# Candidate search by band gap across crystals that contain nitrogen

To find which of 12 crystals that contain nitrogen reaches a band gap of 1.5 eV (within 0.2 eV), candidates were run one by one with HSE03 in VASP. The crystal structures had been relaxed with PBE before these calculations.

The mean atomic mass of every candidate is already known and is listed below.

```
candidate    structure  mean atomic mass (u)
Si2GeN4            R3m                    26
Ga3As2N          I-4m2                    62
ScAl3N4          Pm-3m                    23
Nb7WCN5           Amm2                    65
In2PN             P3m1                    69
TaNbAl2N4O2         P1                    42
ScInN2            R-3m                    47
Al4AsP2N            Pm                    32
YAlGa2N4          P2/m                    39
Sc5AlN6           P31m                    28
AlN           wurtzite                    20
Si3GeN4O2           P1                    24
```

For crystals that contain nitrogen, earlier results link a higher mean atomic mass to a smaller band gap in most cases. The choice of candidates follows that trend. Run 1: Al4AsP2N, with 0.0 eV. Next, AlN, picked for its lower mean atomic mass of 20 u because the last value was too low. It returns 5.2 eV. From the last two results, a linear estimate calls for a mean atomic mass of roughly 29 u. Next is Sc5AlN6, with 28 u, returning 1.6 eV. This is the crystal the search was looking for, so it ends here.